The task is to find, among 9 lead-doped crystals, one with a change in volume per atom of 1.762 %, to within 0.090 %. Each candidate is calculated separately with PET-OMat-S+D3(BJ) in UPET 0.3.1. The following table collects the distance to the site's neighbours of the candidates from earlier calculations.

```
candidate,crystal structure,defect,mean distance to neighbours (Å)
Al3GaO6,R3,"Pb-doped, cell of 40 atoms",2.269
SbBr3,R-3,"Pb-doped, cell of 32 atoms",3.011
VAlC2,P6_3mc,"Pb-doped, cell of 32 atoms",2.219
CuHClF,R3m,"Pb-doped, −1% biaxial strain in the (0001) plane, cell of 32 atoms",2.648
InTe,P6_3/mmc,"Pb-doped, −1.2% biaxial strain in the (0001) plane, cell of 32 atoms",2.963
Al3In2Sb5,R3m,"Pb-doped, cell of 30 atoms",2.972
AlAs,Imm2,"Pb-doped, −1.5% biaxial strain in the (110) plane, cell of 32 atoms",2.695
Ga3TlGe4Te4,Cm,"Pb-doped, cell of 24 atoms",2.888
Sr2NbAlO6,Fm-3m,"Pb-doped, cell of 40 atoms",2.124
```

Within lead-doped crystals, the change in volume per atom has mostly been smaller where the distance to the site's neighbours is larger, according to earlier results. This rule, limited to lead-doped crystals, steers the choice of candidates.

1. We begin with Pb-doped Al3In2Sb5. Its change in volume per atom comes out as 2.378 %.
2. The value is too high. A larger distance to the site's neighbours should help, so Pb-doped SbBr3 (3.011 Å) is next. Its result is 1.808 %.

With this result the search is complete, and this is the crystal that was looked for.